The question was which of 14 films with (100) faces that contain nickel came to a maximum atomic spin moment of 2.677 μB, within 0.080 μB. Candidates were calculated one after the other with PBE in VASP 6.6.1. The density of states near the Fermi level of each candidate was already known from earlier calculations:

| candidate | crystal structure | film | DOS within 0.2 eV of the Fermi level (states/eV per atom) |
|---|---|---|---|
| Ni2Pd(100) | Immm | 4.0 Å | 1.633 |
| Ni2PtRu(100) | – | 9 Å, Ru at the surface | 1.684 |
| Co3Ni2RhIr2(100) | – | 10 Å, Rh at the surface | 1.321 |
| Fe2Ni3(100) | – | 7 Å, Ni at the surface | 1.127 |
| Co3Ni2PtIr2(100) | – | 10 Å, Pt at the surface | 1.379 |
| CoNiPd(100) | I4mm | 5.3 Å | 1.311 |
| CoNi3Pt2(100) | C2/m | 19.2 Å | 1.361 |
| MnGaNi2(100) | I4/mmm | 5.7 Å | 0.664 |
| FeNi(100) | C2/m | 8.3 Å | 1.030 |
| Ni5Pt(100) | Cmmm | 3.6 Å | 1.633 |
| NiPd2Pt2(100) | – | 8 Å, Ni at the surface | 1.742 |
| Ni3PdPt(100) | – | 8 Å, Pd at the surface | 1.616 |
| Fe3Ni2(100) | C2/m | 17.4 Å | 1.044 |
| Ni2Rh3(100) | C2/m | 3.8 Å | 1.952 |

Previous results for films with (100) faces that contain nickel had shown that the maximum atomic spin moment was mostly smaller where the density of states near the Fermi level was higher. This was used to pick candidates.

First candidate: Ni2Rh3(100). Its maximum atomic spin moment came out as 0.839 μB. The last result was below the target. Next was Co3Ni2RhIr2(100), chosen for its lower density of states near the Fermi level of 1.321 states/eV per atom, and it gave 1.794 μB. A straight line through the last two results put the target at a density of states near the Fermi level of about 0.738 states/eV per atom. Of those left, MnGaNi2(100) came nearest (0.664 states/eV per atom) and gave 3.901 μB. Fitting a straight line to the last two results pointed to a density of states near the Fermi level of about 1.046 states/eV per atom. Next was Fe3Ni2(100), with 1.044 states/eV per atom, the nearest available. Result: 2.701 μB. Its result lay within the tolerance, so this was the crystal looked for. The search ended after four runs.